# Candidates among crystals that contain tin with a prescribed Debye temperature

Here the aim was a Debye temperature of 830 K, within 8 K, among 12 crystals that contain tin. Each candidate was calculated in turn at the PBEsol level in CP2K. Each candidate's mean atomic mass, known in advance, appears in the table below.

| candidate | structure | mean atomic mass (u) |
|---|---|---|
| SnSbClO2 | Cmcm | 62 |
| SnPb | P4/mmm | 163 |
| ZnSnO3 | R32 | 46 |
| Si3SnC4 | P-43m | 31 |
| Zn2GeSnO6 | R3 | 42 |
| SnPb4Se5 | I4/mmm | 134 |
| TiSnS4 | Imma | 49 |
| CaCdSn2O6 | R3 | 49 |
| WSnO5 | Cc | 55 |
| GeSnTeSe | P4/mmm | 99 |
| SnSiO4 | F-43m | 35 |
| Ti3SnS8 | P-4 | 43 |

Earlier results for crystals that contain tin show that those with a higher mean atomic mass mostly have a lower Debye temperature, and this trend guided the choice of candidates.

1. Starting with SnPb, we obtain a Debye temperature of 121 K.
2. The result falls short of the target. Moving to a lower mean atomic mass, we calculated Si3SnC4 (31 u) and obtained 834 K.

The search among crystals stopped here, with the sought crystal identified after two runs.